We look for the biaxial strain in the (11-20) plane at which the density of MgHf2ZnO6 (R3) reaches 7.89 g/cm³ within 0.01 g/cm³, and answer this with r2SCAN calculations in VASP 6.6.1. Calculations are possible at -0.5, 0, +0.5 and +1 % and at no intermediate or further settings.

We start at 0 % and obtain 7.94 g/cm³. The value so far is too high. Since stretching a crystal usually lowers its density, the next run moves to +1 %, which gives 7.84 g/cm³. A straight line through the two latest results crosses the target near +0.50 %. We therefore calculate at +0.5 %, the nearest setting, and get 7.89 g/cm³. With this value inside the tolerance, no further run is needed.